## Crystals of space group R3 that contain oxygen screened for a given volume per atom

This search looked among 13 crystals of space group R3 that contain oxygen for one with a volume per atom of 15.6 Å³, within 0.2 Å³, calculating one candidate after another with WC in SIESTA.

For all candidates the mean atomic mass was known in advance:

| candidate | mean atomic mass (u) |
|---|---|
| NaLiTa2O6 | 48.8 |
| HfZn2SiO6 | 43.3 |
| ScGa2BiO6 | 48.9 |
| Zn4CdSnO6 | 49.1 |
| Zn4CdGeO6 | 45.2 |
| ScAlGa2O6 | 30.7 |
| GaBi3O6 | 79.3 |
| Sc2AlGaO6 | 28.3 |
| MgZn4CdO6 | 41.2 |
| MnCoRu2O6 | 41.2 |
| La5ScO9 | 58.9 |
| ScGa3O6 | 35.0 |
| NaNb2CuO6 | 36.8 |

The choice was guided by earlier results for crystals of space group R3 that contain oxygen, in which a higher mean atomic mass mostly went with a larger volume per atom. For NaNb2CuO6, the first candidate, the volume per atom came out as 11.4 Å³. Since the value fell short of the target, La5ScO9, with its higher mean atomic mass of 58.9 u, was taken next, giving 15.6 Å³. This was the crystal that was sought, and the search stopped after two runs.